### Strain normal to the plane of Ru (fcc) as a function of biaxial strain in the (111) plane

For Ru (fcc), the biaxial strain in the (111) plane is varied until the calculated strain normal to the plane equals 0.22 % within 0.04 %. All runs use MACE-MPA-0 in MACE. Calculations are available only at the following settings: -1, -0.5, +0.5 and +1 %.

The search begins at +0.5 %, which gives −0.21 %.

At this stage the result is too low. It is known that a crystal that is stretched in a plane usually gets thinner across it. The search therefore moves to −1 %, where the value is 0.42 %.

Drawing a straight line through the two most recent results gives an estimate of about −0.52 %. At −0.5 %, the nearest setting available, the value is 0.21 %.

This meets the tolerance, and the search is complete after three runs.